The task is to find, among 13 crystals that contain tantalum, a crystal with a transverse speed of sound of 2.91 km/s within 0.10 km/s. We use PBEsol in the unnamed plane-wave code and treat the candidates one by one.

The starting point is the volume per atom of each candidate, which earlier calculations supply as follows.

```
candidate	volume per atom (Å³)
TaIr5 (C2/m)	14.5
TaAlO4 (C2/m)	11.8
TaNbSi2 (Immm)	15.4
TaSiP (P4/nmm)	14.8
TiTaNbC3 (I4mm)	10.7
TaRhRu2 (P4/mmm)	14.3
TaNb3C4 (R-3m)	11.0
TaAl3 (I4/mmm)	15.6
Ta5Mo3N8 (Amm2)	10.2
TaVW2 (P4/mmm)	15.4
LiTa2Mo (Heusler)	15.9
TaCo2Ag (P4/mmm)	13.1
Ti3TaAl2N2 (P3m1)	13.1
```

The choice of the next candidate follows a trend seen in earlier results for crystals that contain tantalum: a larger volume per atom mostly comes with a lower transverse speed of sound. A first calculation, for Ta5Mo3N8, returns 3.77 km/s. We are above the target and move to TaAlO4, whose volume per atom of 11.8 Å³ is larger. This gives 3.58 km/s. This result is too high, so we turn to a crystal with a larger volume per atom: TaCo2Ag, whose volume per atom is 13.1 Å³. It gives 2.90 km/s. The result meets the target of 2.91 km/s, so this crystal is the one sought.